**A target volume per atom among crystals that contain oxygen**

Which of 10 crystals that contain oxygen has a volume per atom of 13.83 Å³? A deviation of up to 0.30 Å³ is accepted. The volume per atom is computed with optB88-vdW in SIESTA, for one crystal after another.

The following table lists the mean atomic mass of the candidates, which is already known.

```
candidate           mean atomic mass (u)
Hf2SiGeO8 (I-4m2)                   48.8
Na5In3O4 (I4/mmm)                   43.6
Sc2O3 (P-3m1)                       27.6
ScAuO2 (P6_3/mmc)                   68.5
HfPbO3 (P4mm)                       86.7
CaTiO3 (R-3)                        27.2
Li5TaO5 (C2/m)                      26.9
VAl2SbO8 (P3m1)                     29.6
SrLiZrNbO6 (F-43m)                  37.5
Ag2O (Pn-3m)                        77.2
```

Earlier results cover crystals that contain oxygen. They show that a higher mean atomic mass mostly comes with a larger volume per atom. The workflow uses this to pick candidates.

The first candidate is Ag2O. Its volume per atom comes out as 18.56 Å³.

The result lies above the target. The search moves to a lower mean atomic mass. The next candidate is Hf2SiGeO8, with 48.8 u. It yields 11.45 Å³.

The result lies below the target. The search moves to a higher mean atomic mass. The next candidate is ScAuO2, with 68.5 u. It yields 14.01 Å³.

Its result matches the target of 13.83 Å³ within the tolerance. This crystal is the one sought.